Pressure as a route to a target lattice parameter b in Nb2SiC (Pmmn)

Calculations with PBE in VASP serve to find the pressure that brings the lattice parameter b of Nb2SiC (Pmmn) to 4.69 Å, to within 0.01 Å. Calculations are available only at 0, 3, 6 and 12 GPa, so the answer must be chosen from these settings.

The first run, at 0 GPa, gives 4.79 Å.
The value so far is too high. Since pressure usually shortens the lattice parameters, the next run uses 3 GPa, which gives 4.76 Å.
A straight line through the two latest results gives about 10.0 GPa for the target. The nearest available setting, 12 GPa, yields 4.69 Å.
The result is within the tolerance, which ends the search after three runs.